Which of 14 crystals of four elements has a minimum direct gap of 0.91 eV, within 0.20 eV? This was determined by calculating the minimum direct gap of one candidate at a time in VASP 6.6.1 with r2SCAN.

From earlier calculations, volume per atom is available for every candidate and is given in the table below.

```json
[
  {"candidate": "CsMg4AsN2", "structure": "P4/mmm", "volume per atom (Å³)": 20.04},
  {"candidate": "Al2SiGeO7", "structure": "Cm", "volume per atom (Å³)": 10.42},
  {"candidate": "HfTi2Pb3O9", "structure": "P-3m1", "volume per atom (Å³)": 12.87},
  {"candidate": "SrSc2B2O7", "structure": "R32", "volume per atom (Å³)": 16.62},
  {"candidate": "Al4Ga2AsP5", "structure": "Cm", "volume per atom (Å³)": 20.79},
  {"candidate": "Ca2HgC3N6", "structure": "C2/m", "volume per atom (Å³)": 14.42},
  {"candidate": "Zn5TeSe3S", "structure": "Imm2", "volume per atom (Å³)": 23.16},
  {"candidate": "Al2GaInP4", "structure": "P3m1", "volume per atom (Å³)": 21.66},
  {"candidate": "Al2GaBiAs2", "structure": "I-4m2", "volume per atom (Å³)": 25.65},
  {"candidate": "Y2SiGeO7", "structure": "Cm", "volume per atom (Å³)": 13.58},
  {"candidate": "Al2In2BN5", "structure": "I-4m2", "volume per atom (Å³)": 11.27},
  {"candidate": "BaCdSbF", "structure": "P4/nmm", "volume per atom (Å³)": 26.07},
  {"candidate": "KSiAsO", "structure": "R3m", "volume per atom (Å³)": 32.11},
  {"candidate": "Hf2SnPbO6", "structure": "Amm2", "volume per atom (Å³)": 14.15}
]
```

For crystals of four elements, earlier results show that a larger volume per atom mostly goes with a smaller minimum direct gap. This was used to guide the choice.

Starting with Y2SiGeO7, a value of 5.11 eV is found. This is too high, so a crystal with a larger volume per atom is taken next: KSiAsO, with a volume per atom of 32.11 Å³. It gives 0.94 eV. This crystal is thus the one that was sought, found after two runs.